# Screening crystals that contain sulfur for a target density

The task is to pick out, among 16 crystals that contain sulfur, one with a density of 3.8 g/cm³, within 0.2 g/cm³. Each candidate is calculated in turn with CHGNet 0.3.0+D3(BJ) in the chgnet package.

The mean atomic mass of all candidates is already available and is shown below.

| candidate | structure | mean atomic mass (u) |
|---|---|---|
| AlInS3 | Cm | 48 |
| ZnS | wurtzite | 49 |
| CuInS2 | I-42d | 61 |
| WSeS | P-3m1 | 98 |
| ZrPtSe2S2 | C2/m | 85 |
| CdHgS2 | P-4m2 | 94 |
| GaInS2 | P-3m1 | 62 |
| ZnS | R3m | 49 |
| MoSeS | P-3m1 | 69 |
| LiScS2 | P3m1 | 29 |
| WMoSe2S2 | P3m1 | 84 |
| Cd4TeS3 | P-43m | 84 |
| InS | P-6m2 | 73 |
| HfS3 | P2_1/m | 69 |
| Bi2S2O | P4/nmm | 100 |
| MoS2 | P6_3/mmc | 53 |

Past results for crystals that contain sulfur suggest that a higher mean atomic mass mostly comes with a higher density. The search leans on that tendency when picking candidates.

To start with, LiScS2 is calculated and gives 2.4 g/cm³. Since the value is below the target, the search moves to a crystal with a higher mean atomic mass, namely AlInS3 (48 u), which gives 3.9 g/cm³. This is within the tolerance of the target value, so this crystal is the answer.